For Si3Ge3SnC (Cm), we seek the biaxial strain in the (001) plane at which the mean nearest-neighbour distance comes to 2.1360 Å within 0.0007 Å, using MACE-MPA-0 calculations in MACE 0.3.16. Calculations are available only at -2.25, -1.5, -0.75 and 0 %, so the answer must be chosen from these settings.

A first calculation at 0 % yields 2.1498 Å. It is known that stretching a crystal usually moves its atoms apart. The present value is too high, so the search moves to −0.75 % and obtains 2.1456 Å. A straight line through the two latest results gives about −2.46 % for the target. The nearest available setting, −2.25 %, yields 2.1364 Å. This meets the target of 2.1360 Å within the tolerance, and no further runs are needed.